Target minimum direct gap of MgCdC2O6 (R-3): search over biaxial strain in the (0001) plane

Sought: the biaxial strain in the (0001) plane at which MgCdC2O6 (R-3) has a minimum direct gap of 4.461 eV, within 0.006 eV. Calculated with PBE in VASP. The settings open to calculation are -1.5, -1, -0.5 and 0 %, and no others.

The first run, at -1 %, gives 4.428 eV. Too low, with no direction known from one run. A second run at -0.5 % yields 4.387 eV.

A linear estimate through the last two results gives about -1.40 %. Nearest available is -1.5 %: 4.464 eV. This is within the tolerance. The search is complete after three runs.